Target: a volume per atom of 14.219 Å³, give or take 0.700 Å³. Candidates: 13 crystals that contain magnesium. Method: PBE in the unnamed code, one crystal per run.

Known beforehand, the mean atomic mass of the candidates:

| candidate | mean atomic mass (u) |
|---|---|
| MgCd2CoO4 (P3m1) | 47 |
| MgTe (rock salt) | 76 |
| Mg4CuO5 (R-3m) | 24 |
| MgIn2As2 (R-3m) | 81 |
| MgZn3Se4 (Pm-3m) | 67 |
| Mg3Zn2O5 (Immm) | 28 |
| Mg2AgPd (P4/mmm) | 66 |
| BaMgTi2O6 (R3m) | 35 |
| MgZn5O6 (P3m1) | 37 |
| Li2MgAg (Pmmm) | 37 |
| MgZn2O3 (Imm2) | 34 |
| Mg6BiSbAs2 (Aem2) | 63 |
| Mg3CdO4 (P3m1) | 31 |

Earlier results on crystals that contain magnesium link the two properties. Where the mean atomic mass is higher, the volume per atom is mostly larger as well, and this guides which candidate to try.

First candidate: MgTe. Its volume per atom comes out at 26.668 Å³.

Above target. Next is MgZn5O6, with a lower mean atomic mass of 37 u. Result: 12.305 Å³.

The value falls short. A higher mean atomic mass should help, so MgCd2CoO4, at 47 u. It gives 14.341 Å³.

That fits, so the search stops with this crystal after three runs.